## The in-plane stress of AsTe (rock salt) as a function of biaxial strain in the (001) plane

At which biaxial strain in the (001) plane does the in-plane stress of AsTe (rock salt) reach 0.78 GPa, within 0.20 GPa? I answer this question with calculations using PBEsol in GPAW. The available data are limited to the settings -1, -0.5, +0.5 and +1 %.

A first calculation at -0.5 % yields -0.85 GPa.

The value so far is too low. Since more stretching needs more tensile stress, I move to +0.5 %, which gives 0.82 GPa.

This meets the target of 0.78 GPa within the tolerance, which concludes the search.

If I interpolate between the runs, the value 0.78 GPa itself corresponds to about +0.476 %.